The aim here is to find the strain along [1-100] under uniaxial stress at which MnSe (NiAs type) has a volume per atom of 19.261 Å³ to within 0.009 Å³. We address this with PBE in VASP. Runs are available at -1, -0.5, 0, +0.5 and +1 % and at no other settings.

A first run at 0 % returns 19.179 Å³. The value so far is too low. Since stretching a crystal usually gives it more volume, the next run moved to +1 %, which gave 19.267 Å³.

This is within the tolerance of the target value, so the search ends here after two runs. If we interpolate between the calculated points, a value of exactly 19.261 Å³ corresponds to about +0.932 %.